So here's the problem: for LiAlS2 (P-4m2), what share of Al replaced by Ga gives an electronic permittivity of 4.995, to within 0.070? We'll work it out with PBE+D3(BJ) calculations in the unnamed code. The set of possible runs is limited to 0, 33.3, 66.7 and 100 %.

So first we try 33.3 %. That gives 5.134.

That's too high, but one run doesn't tell us which way to go, so we try 0 % next. It gives 4.799.

Between 0 % and 33.3 % there is no other setting to try, and the target of 4.995 lies between their results. Neither is within the tolerance. The best we have is 33.3 %, with 5.134. A straight-line interpolation suggests the target would sit near 19 %.